The target is a change in volume per atom of 3.1 %, with a tolerance of 0.2 %. There are 10 point defects in crystals that contain oxygen to choose from. We calculate them one at a time, with vdW-DF-C09 in SIESTA 5.4.2.

Here is a table of the distance to the site's neighbours for all candidates. The values come from earlier calculations.

| candidate | crystal structure | defect | mean distance to neighbours (Å) |
|---|---|---|---|
| WO3 | P6/mmm | 3.7% Si | 1.671 |
| Pb3O4 | P4_2/mbc | Ga-doped, cell of 28 atoms | 2.052 |
| GeO2 | rutile | 6.25% Pb | 2.120 |
| LaYTa2O8 | P2 | 12.5% Cl | 2.491 |
| SnO2 | Pa-3 | Ta-doped, cell of 24 atoms | 2.015 |
| HfNbSiGeO8 | I-4m2 | 12.5% N | 1.714 |
| KLaTi2O6 | P4/mmm | 16.7% N | 1.940 |
| InCuO2 | P6_3/mmc | 25% Sn, −3.6% biaxial strain in the (0001) plane | 2.228 |
| MgZnO2 | P4/mmm | 10% In | 2.203 |
| TiGeN2O | Cm | 8.33% C | 2.056 |

The distance to the site's neighbours is a good guide here. For point defects in crystals that contain oxygen, earlier results show that a larger distance to the site's neighbours mostly means a larger change in volume per atom. We choose candidates with this in mind. Our first choice is WO3 with 3.7% Si. For it we obtain 1.7 %. The target is higher than this. We move to a crystal with a larger distance to the site's neighbours. That is HfNbSiGeO8 with 12.5% N, at 1.714 Å. The result is −0.4 %. With HfNbSiGeO8 with 12.5% N, we got further from the target. The rule of thumb did not work here. Other things besides the distance to the site's neighbours matter. The search goes on. Being below the target, this calls for a larger distance to the site's neighbours. KLaTi2O6 with 16.7% N, at 1.940 Å, gives 2.2 %. A linear estimate from the last two results places the target near a distance to the site's neighbours of 2.018 Å. The closest remaining candidate is Ta-doped SnO2, at 2.015 Å, giving 0.9 %. This step did not help. The result for Ta-doped SnO2 went the wrong way. The distance to the site's neighbours is only a rough guide. So we keep searching. A candidate with a larger distance to the site's neighbours was needed because the result was too low. GeO2 with 6.25% Pb, with 2.120 Å, gave 3.0 %. That is a match. The crystal meets the target of 3.1 %, and the search ends after five runs.